Which of 11 crystals that contain silver has a maximum zone-centre phonon frequency without LO shift of 851.7 cm⁻¹, within 20.0 cm⁻¹? The maximum zone-centre phonon frequency without LO shift is calculated with MACE-MPA-0 in MACE, one candidate at a time.

Values of the volume per atom from earlier calculations are collected below for all candidates.

```
candidate,volume per atom (Å³)
Na12In2CuAgO8 (Amm2),18.60
GaAgO2 (I-42d),14.22
AgRu (WC type),15.71
CuAg2O3 (C2/c),13.55
CoCu2Ag3Sn2 (R3m),16.90
CuAg2Sn (Pm),17.82
In3Ni5AgAu7 (Amm2),16.55
Ag8SbAs3 (Amm2),19.93
NaNb2AgO6 (R3),12.72
InNi4Ag (P-6m2),13.76
Al8NiAgIr2 (C222),15.74
```

Among crystals that contain silver, a larger volume per atom has mostly gone with a lower maximum zone-centre phonon frequency without LO shift in earlier results. The search uses this as a guide. Starting with Al8NiAgIr2, the maximum zone-centre phonon frequency without LO shift comes out as 335.2 cm⁻¹. Since the result is too low, NaNb2AgO6 is chosen for its smaller volume per atom (12.72 Å³). It gives 856.0 cm⁻¹. This matches the target of 851.7 cm⁻¹ within the tolerance, and after two runs the crystal sought has been found.